The question here is which of 13 crystals that contain oxygen has an elastic constant C44 of 16 GPa, within 3 GPa. The elastic constant C44 is calculated with SevenNet-l3i5 in SevenNet, one candidate at a time. For each candidate, the formation energy from earlier calculations is as follows.

| candidate | formation energy (eV/atom) |
|---|---|
| Sr2ScNbO6 (P4/mmm) | −3.021 |
| MgZnSn2O6 (R3) | −1.796 |
| Ga2Cd4O7 (P6_3/mmc) | −1.220 |
| Ca5Te4O (I4/mmm) | −1.722 |
| SrTaNO2 (P4mm) | −2.361 |
| Zn4AlInO7 (P6_3/mmc) | −1.763 |
| Zn3Cu2O5 (R3m) | −1.006 |
| ScInO3 (P3m1) | −2.418 |
| CdCu2SiO4 (P-3m1) | −0.844 |
| Sr3HfNb2O9 (P-3m1) | −2.932 |
| Sr2NbAlO6 (P4/mmm) | −2.896 |
| RbAlSiO4 (P6_3) | −2.789 |
| MgSc2O4 (R3m) | −3.203 |

The choice is guided by what earlier results show for crystals that contain oxygen: where the formation energy is higher, the elastic constant C44 is mostly lower.

The search begins with CdCu2SiO4, and the result is 6 GPa. The value lies below the target. The next candidate, Ga2Cd4O7, has a lower formation energy of −1.220 eV/atom and yields 16 GPa. This is the crystal we were looking for, and the search ends here.